Calculations with PBE in VASP are used to find at which strain along [110] under uniaxial stress the uniaxial stress of SrC2 (I4/mmm) comes to 1.148 GPa, within 0.100 GPa. Runs could be performed at -2, -1, +1 and +2 % and at no other settings.

The search begins at -1 %, which gives -0.893 GPa. The value so far was too low. Since more stretching needs more tensile stress, the next run moved to +2 %, which gave 1.490 GPa. Next comes +1 %, between -1 % and +2 %, whose results enclose the target. It gives 0.791 GPa. For the neighbouring settings +1 % and +2 %, the results fall on either side of 1.148 GPa and both lie outside the tolerance. +2 % is the closer, with 1.490 GPa. A straight line between the two results meets the target at about +1.5 %.